A sequence of runs with r2SCAN in VASP is carried out to identify the biaxial strain in the (100) plane at which the volume per atom of CdPb3Se4 (C2/m) equals 28.24 Å³ within 0.06 Å³. The settings considered here are restricted to -1.5, 0, +1.5 and +3 %.

The first run, at -1.5 %, yields 27.43 Å³.

It is known that stretching a crystal usually gives it more volume. With the current value too low, the calculation was therefore repeated at +1.5 %, which yielded 28.20 Å³.

The target of 28.24 Å³ is thus reached at +1.5 %, with 28.20 Å³.